### Control of the density of Si2GeSn3N8 (Pm) by way of the strain along [010] under uniaxial stress

The aim is to find the strain along [010] under uniaxial stress at which Si2GeSn3N8 (Pm) has a density of 5.174 g/cm³, to within 0.005 g/cm³. Each run uses PBE in VASP. No setting other than -1.5, -0.75, 0, +0.75 and +1.5 % is available for a run.

A first calculation at 0 % yields 5.121 g/cm³. The value so far is too low. Since stretching a crystal usually lowers its density, the next setting is −0.75 %. It gives 5.146 g/cm³.

A linear estimate from the last two results puts the target near −1.59 %. The closest setting available, −1.5 %, gives 5.173 g/cm³. This is within the tolerance, and the search ends.

Below, the same runs appear in tabular form, earliest first.

| strain (%) | density (g/cm³) |
|---|---|
| 0 | 5.121 |
| −0.75 | 5.146 |
| −1.5 | 5.173 |